Which of these 9 crystals that contain oxygen has an elastic constant C11 of 251 GPa, within 8 GPa? We calculate the elastic constant C11 for one candidate at a time, using PBEsol in VASP.

Here is the formation energy for each candidate, as found in earlier calculations:

| candidate | structure | formation energy (eV/atom) |
|---|---|---|
| K3TaO8 | I-42m | -1.520 |
| Tl3SbO3 | R3m | -0.834 |
| Li6PIO5 | F-43m | -2.176 |
| ScAl2GaO6 | P-3m1 | -2.931 |
| CsAlO2 | Fd-3m | -2.611 |
| Na3AuO | Pm-3m | -0.779 |
| HfGeO3 | R3m | -2.594 |
| YAsO4 | I4_1/amd | -2.477 |
| Sr2NiMoO6 | Fm-3m | -2.324 |

Earlier results for crystals that contain oxygen show that those with a higher formation energy mostly have a lower elastic constant C11. We use this to guide our choice.

Our first candidate, Tl3SbO3, gives 28 GPa.

To bring the value up, we go to a crystal with a lower formation energy: HfGeO3, at -2.594 eV/atom. This gives 254 GPa.

This crystal meets the target of 251 GPa, so no more candidates need to be checked. In total the search took two runs.